I searched for the biaxial strain in the (001) plane at which the electronic permittivity of GeO2 (rutile) is 4.45, give or take 0.01, using PBEsol in VASP. The setup allows runs at -1.2, 0, +1.2 and +2.4 %, but not at any other setting.

The first run, at +2.4 %, gave 4.50. After the first result came back too high at an end of the range, the search could only go one way. 0 % was next in line and returned 4.40.

Going by a straight line through the last two points, about +1.2 % should hit the target. The nearest setting, +1.2 %, gave 4.45. This lands close enough to the target of 4.45, and the search ended after three runs.